**Search among crystals of space group R3m that contain phosphorus for a given elastic constant C33**

Task: among 12 crystals of space group R3m that contain phosphorus, find one with an elastic constant C33 of 150 GPa ± 6 GPa. Candidates are calculated one by one with MACE-MPA-0+D3(BJ) in MACE 0.3.16. For reference, the mean nearest-neighbour distance of each candidate, known from previous calculations, is tabulated here.

| candidate | mean nearest-neighbour distance (Å) |
|---|---|
| Al6GaP7 | 2.355 |
| In5As3P2 | 2.600 |
| Ga2In3As3P2 | 2.493 |
| BaYbPCl | 3.011 |
| Al2PN | 2.053 |
| Al3Ga2As3P2 | 2.404 |
| CaMgPI | 2.783 |
| Ga3BP4 | 2.209 |
| MnZnPCl | 2.363 |
| SiPbAsP | 2.381 |
| AgBiPI | 2.814 |
| CuSiPS | 2.174 |

Earlier results for crystals of space group R3m that contain phosphorus show that those with a larger mean nearest-neighbour distance mostly have a lower elastic constant C33. This trend, which holds for crystals of space group R3m that contain phosphorus, was used to guide the choice. For Al6GaP7, taken first, the elastic constant C33 is found to be 180 GPa. The value exceeds the target. A larger mean nearest-neighbour distance is chosen, that of Ga2In3As3P2 (2.493 Å), giving 120 GPa. From a straight line through the latest two points, a mean nearest-neighbour distance of about 2.424 Å is expected. Al3Ga2As3P2 (2.404 Å) is calculated next: 158 GPa. Closest result so far: 158 GPa, for Al3Ga2As3P2. By the guiding rule and the computed values, the wanted mean nearest-neighbour distance should fall between 2.404 Å and 2.493 Å. No untried candidate is found there, so the search toward 150 GPa is closed after three runs.